## Target density within crystals that contain antimony

Task: among 11 crystals that contain antimony, find one with a density of 4.63 g/cm³ to within 0.10 g/cm³. Candidates are calculated one after another with rev-vdW-DF2 in VASP 6.6.1.

We already have the mean atomic mass for all candidates, listed here:

```
candidate              mean atomic mass (u)
ScPdSb (half-Heusler)                 91.05
Ga2SbBr (P-6m2)                       85.28
BiSbTe2S (Cm)                        123.60
SbSe (P-3m1)                         100.37
Sb2S3 (C2/m)                          67.94
B2SbN3 (P6_3/mcm)                     30.90
VSb2S6 (R3)                           54.09
Sb2Te5 (C2/m)                        125.93
B3SbN2 (R32)                          30.37
SnSb2Te2S2 (R3m)                      97.36
GaBSbN (P3m1)                         54.08
```

Among crystals that contain antimony, a higher mean atomic mass mostly goes with a higher density in earlier results. We use that to guide the choice.

Sb2Te5 goes first and gives 5.93 g/cm³. The last result is above the target, so the search moves to a lower mean atomic mass. Ga2SbBr, with 85.28 u, gives 4.67 g/cm³. This one fits 4.63 g/cm³ within the tolerance, so the search ends here after two runs.